## Search over biaxial strain in the (111) plane for a wanted strain normal to the plane of FeNi2S4 (spinel)

The question addressed is which biaxial strain in the (111) plane gives FeNi2S4 (spinel) a strain normal to the plane of 0.754 % to within 0.200 %. The answer comes from a series of PBEsol calculations in VASP 6.6.1. Calculations are limited to a fixed set of settings, namely -1.5, -0.75, +0.75 and +1.5 %.

At +1.5 %, the starting point, the result is -1.661 %. The value obtained so far is too low. Because a crystal that is stretched in a plane usually gets thinner across it, the search moves to -0.75 %, which gives 0.841 %. With this, the target of 0.754 % is met within the tolerance, and no further runs are needed. An interpolation between the calculated points places the exact value of 0.754 % at about -0.672 %.